Among 11 crystals of space group C2/m that contain sulfur, I am looking for one with a band gap of 0.899 eV, within 0.040 eV. I calculate the band gap one candidate at a time with r2SCAN in VASP 6.6.1. I did not relax the structures in this step. They come from an earlier relaxation with r2SCAN+D3(BJ). The mean atomic mass of each candidate is already known and is listed below.

| candidate | mean atomic mass (u) |
|---|---|
| In4Se3S | 91.0 |
| ZrHf2Se2S4 | 81.6 |
| ZrHfSe3S | 89.8 |
| Sn3Se4S2 | 81.8 |
| TiSn2S6 | 53.1 |
| NbSnS4 | 56.6 |
| ZrSn3Se2S6 | 66.5 |
| Nb2PdS6 | 53.8 |
| Mo2SeS3 | 61.2 |
| Sn2SeS3 | 68.8 |
| HfSn2S6 | 67.6 |

I used a trend from earlier results for crystals of space group C2/m that contain sulfur. Those with a higher mean atomic mass mostly also have a larger band gap. First I calculated Nb2PdS6, and the band gap is 0.000 eV. The value is below the target. I therefore chose ZrHf2Se2S4, with its higher mean atomic mass of 81.6 u, and got 1.069 eV. The value is above the target. I therefore chose Sn2SeS3, with its lower mean atomic mass of 68.8 u, and got 1.436 eV. The rule of thumb failed for Sn2SeS3, whose result moved away from the target. The mean atomic mass alone does not settle it, so the search continues. Since the result is too high, I moved to Mo2SeS3, whose mean atomic mass is lower at 61.2 u. The result is 0.914 eV. This crystal is the one that matches the target of 0.899 eV, so the search is complete.